### Finding the share of B replaced by Al at which BN (wurtzite) reaches a chosen lattice parameter a

The question is at which share of B replaced by Al the lattice parameter a of BN (wurtzite) reaches 2.970 Å, to within 0.030 Å. We answer it by calculation with PET-MAD-S 1.6+D3(BJ) in UPET 0.3.1. The calculations are limited to a fixed set of settings, namely 0, 25, 50, 75 and 100 %, and no values in between are available.

A first run at 0 % yields 2.536 Å.

The first run used a setting at one end of the available range, and its value came out too low. Only settings on one side remain, so the next run uses 50 %. It gives 2.849 Å.

The straight line through the two most recent results crosses the target close to 69 %. So we run at 75 %, the nearest setting, and get 2.975 Å.

That lies within the tolerance of the target, so the search ends here.